In this exercise we ask at which biaxial strain in the (001) plane the in-plane stress of Cu5AgSn2 (Pmm2) reaches 1.127 GPa, within 0.200 GPa. We answer the question with r2SCAN calculations in the unnamed plane-wave code. The calculations in this exercise can only be run at the following settings: -1.6, -0.8, +0.8 and +1.6 %.

As a starting point we take -0.8 %, and the result is -1.156 GPa. Our current result is too low, and we know that more stretching needs more tensile stress. This tells us which side of the range to search, and the next run, with +1.6 %, gives 2.385 GPa. Fitting a straight line through the last two runs, we expect the target at about +0.75 %, so the next run is at +0.8 %, the nearest possible setting. It gives 1.260 GPa. This meets the target of 1.127 GPa within the tolerance, and the search is complete.